Search for the strain along [100] under uniaxial stress that brings the transverse strain of Al4Se3S3 (P2/m) to 0.25 %, within 0.03 %. The values are calculated with PBE+D3(BJ) in VASP 6.6.1. Runs can be made only at -1.5, -0.75, +0.75 and +1.5 %. Settings in between cannot be run.

Start at -1.5 %. Result: 0.34 %.

Because a crystal that is stretched in one direction usually shrinks across it and the current value is too high, the next setting to try is -0.75 %. This yields 0.17 %.

The target of 0.25 % sits between two neighbouring settings, -1.5 % and -0.75 %. Neither result is within the tolerance. The best available choice is -0.75 %, which gives 0.17 %. A linear estimate places the target at about -1.10 %.